Which of 11 crystals that contain zirconium has an elastic constant C44 of 55.12 GPa, within 6.00 GPa? The elastic constant C44 is calculated with PET-OMat-S in UPET, one candidate at a time.

Earlier calculations already give the formation energy of each candidate:

| candidate | structure | formation energy (eV/atom) |
|---|---|---|
| ZrHf2CN2 | P3m1 | -1.58 |
| ZrZn2 | cubic Laves | -0.30 |
| Zr12MnNiTe4 | P-62m | -0.54 |
| ZrNi6Si4 | P-6m2 | -0.67 |
| ZrPtRuSi2 | I-4m2 | -0.86 |
| Zr2Ti5C3N4 | R3m | -1.37 |
| Zr6TiN7 | R-3m | -1.79 |
| ZrWC2 | P4/mmm | -0.34 |
| ZrCrN2 | P-3m1 | -0.89 |
| ZrHfIn6 | I4mm | -0.15 |
| ZrHfAlPt | F-43m | -0.38 |

Earlier results for crystals that contain zirconium show that those with a higher formation energy mostly have a lower elastic constant C44, which helps guide the choice.

For the first candidate, Zr6TiN7, the calculated elastic constant C44 is 159.13 GPa.

The result is above the target. Moving to a higher formation energy, we try ZrPtRuSi2 (-0.86 eV/atom), which gives 69.17 GPa.

Joining the last two results with a straight line suggests a formation energy near -0.71 eV/atom. Among those left, ZrNi6Si4 is nearest with -0.67 eV/atom. It comes out at 93.82 GPa.

Contrary to the rule of thumb, ZrNi6Si4 moved the result away from the target. Other factors besides formation energy are at work, so the search continues. As the value is too high, ZrZn2 is calculated next, its formation energy being higher at -0.30 eV/atom. The result is 54.40 GPa.

That matches 55.12 GPa closely enough, so this crystal is the one.